For AlAs (zinc blende), the biaxial strain in the (001) plane is sought at which the volume per atom equals 22.78 Å³ to within 0.02 Å³. The calculations employ PBEsol+D3 and were run in GPAW. The available settings are limited to 0, +0.75, +1.5 and +2.25 %, and calculations at intermediate values are not possible.

The initial run was made at 0 % and produced 22.62 Å³.

Because stretching a crystal usually gives it more volume, a value that is too low indicates which side of the range to pursue. The run at +0.75 % was chosen on that basis and yields 22.77 Å³.

The tolerance is met, and the search is accordingly closed.